The aim was to find the share of Ga replaced by Al at which the effective electron mass of ScGa3In2N6 (Cm) reached 0.169 mₑ within 0.005 mₑ. This was determined from PBE calculations in the unnamed code. The grid of settings comprised 0, 33.3, 66.7 and 100 % only.

The first run, at 100 %, gave 0.239 mₑ. Since the result from the extreme setting used first was too high, all remaining candidates lay on one side of it. The run with 66.7 % followed and yielded 0.206 mₑ. According to a linear estimate based on the last two runs, the target lay at about 29 %. The next run was therefore made at 33.3 %, giving 0.167 mₑ. With this result inside the tolerance, the search ended.